### Which of the crystals of space group Fdd2 comes closest to a target band gap

To find a crystal among 11 crystals of space group Fdd2 with a band gap of 0.53 eV (within 0.08 eV), I calculated candidates one at a time using PBEsol in VASP.

Each candidate's mean atomic mass is already available and listed here.

| candidate | mean atomic mass (u) |
|---|---|
| ZrP2S6 | 38.39 |
| ZnPCN | 30.59 |
| TaNbN2 | 75.47 |
| AlGaInAs3 | 72.72 |
| As2O3 | 39.57 |
| CaSbBr | 80.58 |
| As2Se5 | 77.81 |
| Co4BC | 43.09 |
| TiP2S6 | 33.58 |
| VGeSn | 80.76 |
| Ba3P4 | 76.56 |

Among crystals of space group Fdd2, a higher mean atomic mass mostly goes with a smaller band gap, at least in earlier results. That is a useful guide here.

I began with Ba3P4 and got a band gap of 0.40 eV. That is too low, so a crystal with a lower mean atomic mass comes next: AlGaInAs3, whose mean atomic mass is 72.72 u. It gives 0.49 eV. With that, the search is over, since this crystal meets the target within tolerance.